## Search over strain along [010] under uniaxial stress for a target uniaxial stress in Nb2PtIrMo4 (Pm)

The aim here is to find the strain along [010] under uniaxial stress at which the uniaxial stress of Nb2PtIrMo4 (Pm) reaches 6.391 GPa within 0.700 GPa, using LDA calculations in VASP 6.6.1. Runs are available at -1.6, -0.8, +0.8 and +1.6 % and at no other settings, which means the setting in question can only be one of these.

The first run, at +0.8 %, gives 3.426 GPa.

It is known that more stretching needs more tensile stress. With the current value too low, this pointed the search toward +1.6 %, and the run there gave 6.665 GPa.

Since the value is within the tolerance, the search ends at this run, having used two runs in total.

Between the runs, a value of exactly 6.391 GPa would correspond to about +1.532 %.